For Ge (P6_3/mmc), the biaxial strain in the (10-10) plane was sought at which the mean nearest-neighbour distance equalled 2.4554 Å to within 0.0004 Å. All runs used Tersoff in LAMMPS 22 Jul 2025. Only the settings 0, +0.75, +1.5 and +2.25 % were available for runs.

The first run, at +0.75 %, gave 2.4523 Å.

The last result was too low. The next setting, +1.5 %, was chosen on the side indicated by the fact that stretching a crystal usually moves its atoms apart. It gave 2.4553 Å.

The result met the target of 2.4554 Å within the tolerance, so no further runs were made.